Calculations with PBEsol in the unnamed plane-wave code are used to establish the strain along [111] under uniaxial stress that gives Sc3TiN4 (Pm-3m) a volume per atom of 10.72 Å³, to within 0.01 Å³. Only the settings 0, +1, +2 and +3 % can be used for runs.

Starting at 0 %, the calculation yields 10.59 Å³.

So far the value is too low. It is known that stretching a crystal usually gives it more volume, and the search is therefore moved to +2 %, where 10.72 Å³ results.

Agreement with the target within the tolerance is reached, and the search is closed, two runs having been made.